**The density of crystals of space group I4/m and a search for a target value**

The task is to find, among 11 crystals of space group I4/m, a crystal with a density of 6.370 g/cm³. The tolerance is 0.200 g/cm³. The calculations use r2SCAN in the unnamed code, one candidate at a time. We know the mean atomic mass of each candidate in advance. The table shows these values.

| candidate | mean atomic mass (u) |
|---|---|
| Mg4CuO5 | 24 |
| Hf5S4 | 113 |
| Ba4MgO5 | 65 |
| Al4Co | 33 |
| Sc5As4Se | 60 |
| Ta8Ni3Pt | 152 |
| Zr5Se4 | 86 |
| Sr2MgWO6 | 48 |
| Ca2ZrSnO6 | 39 |
| Sr2NiMoO6 | 43 |
| In2TeS4 | 69 |

Earlier results for crystals of space group I4/m help here. In them, mean atomic mass and density mostly increase together. The choice of candidate follows from this.

1. Al4Co is the first candidate. It gives a density of 4.009 g/cm³.
2. The value is too low. We therefore choose a crystal with a higher mean atomic mass. That crystal is Sc5As4Se, with 60 u. It gives 4.896 g/cm³.
3. Drawing a straight line through the two latest results gives a mean atomic mass of about 105 u. The nearest candidate left is Hf5S4, with a mean atomic mass of 113 u. Its result is 9.630 g/cm³.
4. A straight line through the last two results puts the target at a mean atomic mass of about 77 u. Among the remaining candidates, In2TeS4 comes nearest, at 69 u. It gives 4.309 g/cm³.
5. By a straight line through the last two results, the target lies near a mean atomic mass of 86 u. We take Zr5Se4, whose mean atomic mass of 86 u is closest among those left. It gives 6.406 g/cm³.

The value meets the target of 6.370 g/cm³. The search ends with this crystal.